**Setting the volume per atom of BaTe2 (I4/mcm) through the choice of biaxial strain in the (001) plane**

At which biaxial strain in the (001) plane does the volume per atom of BaTe2 (I4/mcm) reach 37.680 Å³, within 0.060 Å³? PET-OMAD-S calculations in UPET 0.3.1 answer this. Calculations are limited to the settings -1, 0, +1 and +2 %.

A first calculation at 0 % yields 37.297 Å³. The value so far is too low. Since stretching a crystal usually gives it more volume, the next setting is +2 %, which gives 38.159 Å³. A straight line through the last two runs reaches the target near +0.9 %. The nearest available setting is +1 %, which gives 37.709 Å³. That meets the target 37.680 Å³ within the tolerance. Search complete after three runs.